## Searching crystals of space group I4_1/amd for a wanted formation energy

Suppose we need a formation energy of −0.50 eV/atom, within 0.10 eV/atom, and have 10 crystals of space group I4_1/amd to choose from. Using PBE in VASP, we calculate the formation energy of one candidate after another. For guidance we use the mean atomic mass, which is known for all candidates:

| candidate | mean atomic mass (u) |
|---|---|
| YInN2 | 57.9 |
| Cu2SiO4 | 31.3 |
| YGaN2 | 46.7 |
| YAlN2 | 36.0 |
| Na2CoPb2 | 103.9 |
| NaNdO2 | 49.8 |
| TaO2 | 71.0 |
| MnO2 | 29.0 |
| Ga2Cd2Co | 84.6 |
| ZrCoCuAs | 72.2 |

Earlier results for crystals of space group I4_1/amd show that those with a higher mean atomic mass mostly have a higher formation energy. We use this to guide the choice. The calculation for Ga2Cd2Co, the first candidate, gives 0.05 eV/atom. The result is above the target, so we move to a lower mean atomic mass. The crystal TaO2, at 71.0 u, gives −2.57 eV/atom. Too low. We pick a crystal with a higher mean atomic mass, ZrCoCuAs (72.2 u), and get −0.48 eV/atom. This is the crystal we were looking for.